## Setting pressure to reach a chosen density of states near the Fermi level in SrFe2As2 (I4/mmm)

The density of states near the Fermi level of SrFe2As2 (I4/mmm) is to be brought to 0.558 states/eV per atom, within 0.008 states/eV per atom, by adjusting the pressure. All runs use PBEsol in FLEUR MaX-R8.1. All calculations start from geometries previously relaxed with r2SCAN. Calculations are available only at the following settings: 0, 2.5, 5 and 10 GPa.

A first calculation is made at 0 GPa, with the result 0.622 states/eV per atom.
An extreme setting was used for the first run, and the resulting value exceeded the target. The remaining settings all lie on one side of it. Of these, 5 GPa came next and gave 0.553 states/eV per atom.
The value is sufficiently close to the target of 0.558 states/eV per atom, and the search is complete after two runs.